Calculations at the PBEsol level in VASP are used here to find at which pressure the volume per atom of ZnSe (zinc blende) equals 22.33 Å³, within 0.03 Å³. Runs are possible only at the following settings: 0, 0.5, 1 and 1.5 GPa.

At 0 GPa, the first result is 22.40 Å³. So far the result is too high. It is known that pressure lowers the volume per atom. Following this, the search moves to 1 GPa and obtains 22.08 Å³. With the target between the values at 0 GPa and 1 GPa, a run at 0.5 GPa follows, giving 22.24 Å³. At this point the search stops with no setting inside the tolerance. For the neighbours 0 GPa and 0.5 GPa the results enclose 22.33 Å³, and the nearer one is 0 GPa, with 22.40 Å³. Drawing a straight line between the two results gives about 0.22 GPa for the target.